The aim is to find the pressure at which MoH3F3 (R3m) has a lattice parameter a of 6.33 Å to within 0.01 Å, using r2SCAN+D3(BJ) in VASP. Only 0, 4, 8 and 12 GPa can be used as settings for the runs.

A first calculation at 0 GPa yields 6.44 Å. Pressure usually shortens the lattice parameters, as is well established. With the value too high, the search moves to 4 GPa and obtains 6.37 Å. A straight line through the last two runs reaches the target at about 6.3 GPa. The nearest available setting is 8 GPa, which gives 6.31 Å. 6.33 Å falls between the results for 4 GPa and 8 GPa, two adjacent settings, but neither result is within the tolerance, so no setting qualifies. The best is 8 GPa, with 6.31 Å. A straight line between them meets the target at roughly 6.7 GPa.